Using VASP at the PBE level, we searched for the share of Ge replaced by C giving Ge (diamond) a volume per atom of 17.34 Å³, within 0.90 Å³. The settings open to us are limited to 0, 25, 50, 75 and 100 %.

The first run, at 75 %, gives 8.71 Å³. This falls short of the target. To find the direction, a second run at 100 % was needed, and it gives 5.70 Å³. Drawing a straight line through the last two results suggests about 3 %. The nearest setting we can use is 0 %, giving 23.88 Å³. From the last two runs, a linear estimate gives roughly 36 %. The run at 25 %, the closest available, yields 17.51 Å³. Close enough to 17.34 Å³, so the search is complete.

The full sequence of runs is set out below in the order in which they were made.

| share replaced (%) | volume per atom (Å³) |
|---|---|
| 75 | 8.71 |
| 100 | 5.70 |
| 0 | 23.88 |
| 25 | 17.51 |